Which of 9 crystals that contain indium has an elastic constant C12 of 51.56 GPa, within 6.00 GPa, is settled here by calculating the candidates one after another with PET-OMAD-S in UPET 0.3.1.

Values of the volume per atom, known from earlier calculations, are collected below for all candidates.

```
candidate,structure,volume per atom (Å³)
In2Pt8P,P4/mmm,15.66
In3Au2Bi,R3m,24.67
AlIn3As2P2,R3m,25.44
In3As2P,I-4m2,27.27
AlInBiAs,R3m,29.96
In7Sb5As2,R3m,32.74
Al2In2SbAs3,R3m,27.09
Al2InB3N6,P3m1,8.86
AlIn2Sb2P,I-4m2,29.46
```

Earlier results for crystals that contain indium show that those with a larger volume per atom mostly have a lower elastic constant C12. This guides the choice among the candidates.

The first candidate is Al2In2SbAs3, with an elastic constant C12 of 34.48 GPa. With the value too low, AlIn3As2P2 follows, having a smaller volume per atom of 25.44 Å³. It gives 42.37 GPa. According to a linear estimate from the last two results, the target lies at a volume per atom of about 23.52 Å³. Among those left, In3Au2Bi is nearest (24.67 Å³) and gives 57.89 GPa. Taken together, the three runs narrow the expected volume per atom of the wanted crystal to the range between 24.67 Å³ and 25.44 Å³, with 51.56 GPa as the aim. None of the candidates not yet tried lies in that range, so the search stops here. The closest value obtained was 57.89 GPa, for In3Au2Bi.